To find the share of In replaced by Al that brings the transverse speed of sound of InAs (zinc blende) to 3.3 km/s (within 0.1 km/s), I ran a series of PBEsol calculations with GPAW. Only the following settings are available for the runs: 25, 50, 75 and 100 %.

The first run, at 50 %, gives 2.6 km/s. Too low, but a single run doesn't show the trend. A second run at 25 % gives 2.4 km/s.

Wrong direction. Trying the other side, at 100 %, gives 3.3 km/s. The result is within the tolerance around the target, which ends the search after three runs.